### A hunt through crystals that contain lead for a given minimum direct gap

There are 9 crystals that contain lead to choose from. We want one with a minimum direct gap of 2.66 eV, give or take 0.04 eV. Each candidate is calculated in turn with LDA in the unnamed plane-wave code. For each candidate, the table shows its known mean atomic mass.

<table>
<tr><th>candidate</th><th>mean atomic mass (u)</th></tr>
<tr><td>CaZr2PbO6 (Pmm2)</td><td>53</td></tr>
<tr><td>TaPb2BiO6 (I4/m)</td><td>90</td></tr>
<tr><td>Sr2HfPbO6 (I4/m)</td><td>66</td></tr>
<tr><td>Cs2ZnPbBr6 (Pmm2)</td><td>102</td></tr>
<tr><td>CaSn2PbO6 (P4/mmm)</td><td>58</td></tr>
<tr><td>PbZrO3 (P4mm)</td><td>69</td></tr>
<tr><td>SnPbO3 (P4mm)</td><td>75</td></tr>
<tr><td>SrCaTi4Pb2O12 (I4/mmm)</td><td>46</td></tr>
<tr><td>LaTiAlPbO6 (F-43m)</td><td>52</td></tr>
</table>

Among crystals that contain lead, a higher mean atomic mass mostly goes with a smaller minimum direct gap, according to earlier results. The search uses this to pick the next candidate.

First up is SnPbO3, with a minimum direct gap of 2.48 eV.

To bring the value up, we need a lower mean atomic mass. PbZrO3 has 69 u and gives 2.58 eV.

Draw a straight line through the last two points. It reaches the target at a mean atomic mass of roughly 64 u. Sr2HfPbO6, at 66 u, is the closest match left. It gives 2.66 eV.

So the search has found its crystal. It took three runs.